We seek the pressure at which W2Mo2Se5S3 (P3m1) has a volume per atom of 18.221 Å³, to within 0.090 Å³, and determine it with PBE+D3(BJ) calculations in VASP 6.6.1. For this question the available settings are 0, 2, 4, 6 and 8 GPa, and the answer must be drawn from among them.

A first calculation at 0 GPa yields 18.822 Å³.

The value so far is too high. Since pressure lowers the volume per atom, the next setting lies on the side that corrects this, and it is 4 GPa. It gives 17.734 Å³.

By a linear estimate from the two latest runs the target lies at about 2.2 GPa, so the next run is made at 2 GPa, the nearest setting available. It gives 18.200 Å³.

That is within the tolerance, and the search stops here.